## Crystals of space group I4mm screened for density

I used PET-MAD-S 1.6 in UPET 0.3.1 to find which of 10 crystals of space group I4mm reaches a density of 9.7 g/cm³. The tolerance was 0.2 g/cm³, and each run covered one candidate. This table lists the known mean atomic mass of every candidate.

```
candidate   mean atomic mass (u)
HfMoS5                      62.1
HfMoSe5                     95.6
Pb5Te2SeS2                 143.4
Mg5TeSe2S2                  47.1
ZrHfCu                     111.1
W2MoSi5Ge                   75.2
Sc4Al2InN7                  31.9
HfMoO5                      50.6
BaNi2AsP                    72.1
BaPtSi3                     83.3
```

The choice was guided by earlier results for crystals of space group I4mm. In those, a higher mean atomic mass mostly came with a higher density.

The first candidate is BaNi2AsP. Its density comes out as 6.2 g/cm³. Too low, so I picked ZrHfCu, whose mean atomic mass is higher at 111.1 u. Its result is 9.8 g/cm³. That matches the target of 9.7 g/cm³. The search ends with this crystal, after two runs.